Identification of a crystal with a specified formation energy among crystals of space group P-4m2

It is asked which of 9 crystals of space group P-4m2 has a formation energy of -1.1135 eV/atom, within 0.0300 eV/atom. The formation energy is calculated with SCAN+rVV10 in VASP for one candidate at a time. The mean nearest-neighbour distance of each candidate is known from earlier calculations and is listed in the table below.

```
candidate    mean nearest-neighbour distance (Å)
In2BiSb                                    2.850
KIn3Sb2Te2                                 2.886
Al3CuAs2Te2                                2.490
LiIn3Sb2Te2                                2.776
Be2SeS                                     2.146
Al3CuAs2S2                                 2.349
Zn3CdSe4                                   2.470
In2BiP                                     2.665
In3AuSb2Te2                                2.760
```

For crystals of space group P-4m2, a larger mean nearest-neighbour distance has mostly been found to go with a higher formation energy in earlier results, and the choice of the next candidate is guided accordingly. A value of -0.3931 eV/atom results for KIn3Sb2Te2, the first candidate. Since the value exceeds the target, a candidate with a smaller mean nearest-neighbour distance is chosen, namely Al3CuAs2S2 (2.349 Å). The calculation yields -0.7609 eV/atom. This result is too high, so a crystal with a smaller mean nearest-neighbour distance is taken next: Be2SeS, with a mean nearest-neighbour distance of 2.146 Å. It gives -1.1075 eV/atom. With this, the crystal that was sought has been found.